# Adjusting share of As replaced by P to reach a target density in Ca3AsN (Pnma)

Target for this search: a density of 2.66 g/cm³ for Ca3AsN (Pnma), within 0.03 g/cm³, set by choosing the share of As replaced by P. The runs are done with PET-MAD-S 1.6 in UPET 0.3.1. We can run the calculations at 0, 25, 50, 75 and 100 %, and at no other settings.

A first run at 0 % comes out at 3.26 g/cm³. Starting from an end setting gave a result that is too high. The search therefore proceeds in the one direction left open, to 50 %, where the result is 2.95 g/cm³.

Following a linear estimate from the last two results, the target lies near 97 %, so the next run is at 100 %. It gives 2.64 g/cm³. Here the result falls within the tolerance around the target 2.66 g/cm³, and the search ends.